Which of 10 crystals of space group R-3m has a density of 7.016 g/cm³, to within 0.300 g/cm³, is determined by calculating one candidate after another with PBE in SIESTA 5.4.2.

The table below summarizes the mean atomic mass of each candidate, which does not need to be calculated.

| candidate | mean atomic mass (u) |
|---|---|
| Ni3O2 | 42 |
| MgZnSe2 | 62 |
| LaAlH6 | 21 |
| LiAu | 102 |
| AlPt | 111 |
| CoIrSi4 | 61 |
| TiNbC2 | 41 |
| ZrNbC2 | 52 |
| AuPt | 196 |
| HfTaV4 | 94 |

Candidates were chosen with reference to earlier results for crystals of space group R-3m, which show that a higher mean atomic mass mostly goes with a higher density.

The calculation for Ni3O2, chosen as the first candidate, gives 6.149 g/cm³. A crystal with a higher mean atomic mass is required because the result lies below the target. ZrNbC2, with a mean atomic mass of 52 u, is calculated next and gives 7.128 g/cm³. As this value lies within the tolerance of the target, the search among the crystals was concluded with this candidate.